The aim is to identify, among 14 point defects in crystals that contain niobium, a crystal whose defect formation energy is 5.375 eV within 0.300 eV. Candidates are calculated sequentially with PBEsol, using VASP 6.6.1. For each candidate, the maximum shift of a host atom from earlier calculations is given in the following table.

| candidate | crystal structure | defect | max. shift of a host atom (Å) |
|---|---|---|---|
| Nb2MoN3 | P-6m2 | Nb-on-Mo antisite, cell of 24 atoms | 0.010 |
| Hf2NbVO8 | Cmm2 | O vacancy (site 4 of 4), cell of 23 atoms | 0.220 |
| NbMoB4 | Pmmm | Nb vacancy, cell of 23 atoms | 0.075 |
| Li2NbSbO6 | R-3 | Li vacancy, cell of 39 atoms | 0.103 |
| MgTaNbO6 | P4_2nm | O vacancy (site 2 of 3), cell of 35 atoms | 0.300 |
| NbV3O8 | Cmmm | V vacancy (site 1 of 2), cell of 23 atoms | 0.217 |
| Ta3NbO10 | P1 | O vacancy (site 8 of 10), cell of 27 atoms | 0.125 |
| NaLiTaNbO6 | R3 | Li-on-Na antisite, cell of 40 atoms | 0.134 |
| NbB2 | P6/mmm | H interstitial, cell of 25 atoms | 0.045 |
| NbSi2C3 | P3m1 | Si vacancy (site 2 of 2), cell of 23 atoms | 0.209 |
| NbCu3S4 | P-43m | Cu vacancy, cell of 31 atoms | 0.104 |
| Hf5NbAl2C4 | P3m1 | C interstitial, cell of 37 atoms | 0.169 |
| K3Ta2NbO9 | P4/mmm | Nb-on-Ta antisite, cell of 30 atoms | 0.006 |
| Ti4Nb3Al9 | P4/mmm | Ti-on-Nb antisite (site 1 of 2), cell of 32 atoms | 0.016 |

Among point defects in crystals that contain niobium, a larger maximum shift of a host atom has in earlier results mostly gone with a higher defect formation energy, and the choice is made accordingly. Starting with the Ti-on-Nb antisite in Ti4Nb3Al9, the calculated defect formation energy is -0.283 eV. As the result lies below the target, the Si vacancy in NbSi2C3 is chosen next for its larger maximum shift of a host atom of 0.209 Å. It yields 5.291 eV. This meets the target within the tolerance, and the crystal sought is thus identified.